This search goes through 8 crystals that contain phosphorus one at a time, calculating the bulk modulus with RPBE in VASP 6.6.1, until one reaches 51.3 GPa within 5.0 GPa.

For each candidate, the mean nearest-neighbour distance from previous calculations is listed below.

```
candidate    structure  mean nearest-neighbour distance (Å)
NbP             I4_1md                               2.5591
In2AsP           P-4m2                               2.6428
GaP        zinc blende                               2.4036
WPN               P3m1                               1.8549
AlP        zinc blende                               2.3981
InP        zinc blende                               2.6051
Al3As2P          I-4m2                               2.4554
Al4AsP3          P-43m                               2.4159
```

Among crystals that contain phosphorus, a larger mean nearest-neighbour distance has mostly gone with a lower bulk modulus in earlier results. The search uses this as a guide. First up is AlP, which gives 79.2 GPa. Too high. Moving to a larger mean nearest-neighbour distance, we try Al3As2P (2.4554 Å), which gives 68.6 GPa. Linear estimate from the last two results: a mean nearest-neighbour distance of about 2.5489 Å. The closest remaining candidate is NbP, at 2.5591 Å, which gives 180.0 GPa. With NbP the value moved away from the target rather than towards it, which shows that mean nearest-neighbour distance is not the whole story. The search continues. Since that is too high, In2AsP is run next for its larger mean nearest-neighbour distance (2.6428 Å). It gives 48.6 GPa. That matches the target of 51.3 GPa. Search closed after four runs.